Calculations with PET-OMat-S, run in UPET, were used to find the biaxial strain in the (001) plane that brings the volume per atom of HfTiB2 (Pmc2_1) to 11.85 Å³, allowing a deviation of 0.04 Å³. For this question the available runs cover -4.5, -3, -1.5 and 0 % only.

Starting at −1.5 %, the calculation gives 11.58 Å³. The value so far is too low, and since stretching a crystal usually gives it more volume, the next setting to try is 0 %, which gives 11.85 Å³. The result lies within the allowed deviation from the target, so the search ends after two runs.